### Screening crystals that contain indium for a specified Young's modulus

This record addresses the following question: which of 11 crystals that contain indium has a Young's modulus of 131.63 GPa, within 4.00 GPa? The Young's modulus is calculated for one candidate at a time with PET-MAD-S 1.6 in UPET. The table below lists, for each candidate, the volume per atom obtained in earlier calculations.

```
candidate	structure	volume per atom (Å³)
Y2Sc3Al2InN8	Pm	11.5
ScInN2	P-4m2	15.1
In5SbP4	Imm2	27.3
VInC2	R3m	13.9
MgZrInIr	F-43m	18.0
GaIn3SbP3	Pmm2	26.2
Al2In2Se3S3	C2	21.4
ScGa2In3N6	Cm	13.9
GaInB2Sb4	Cm	24.4
AlGa2InBi2As2	Pm	28.7
Mg10AlIn3	Cm	22.4
```

Among crystals that contain indium, a larger volume per atom has mostly gone with a lower Young's modulus in earlier results, and the search uses this as a guide.

1. The first candidate is In5SbP4, with a Young's modulus of 72.18 GPa.
2. This result is too low. A crystal with a smaller volume per atom is therefore next. This is Al2In2Se3S3, with a volume per atom of 21.4 Å³. It gives 80.88 GPa.
3. Too low, so the search moves to a smaller volume per atom. MgZrInIr, with 18.0 Å³, gives 133.27 GPa.

The result is close enough to 131.63 GPa, so this is the crystal that was looked for. The search took three runs.